For GaIn4Sb5 (Imm2), the share of Sb replaced by As is sought at which the lattice parameter c equals 6.18 Å to within 0.02 Å. The runs use PBEsol in VASP. Calculations can be done at 0, 40, 60, 80 and 100 % and at no other setting.

A first calculation at 80 % yields 6.09 Å. With the value too low and the direction unknown after one run, the next run is at 60 %. It yields 6.17 Å. The result lies close enough to 6.18 Å, so the search stops after two runs.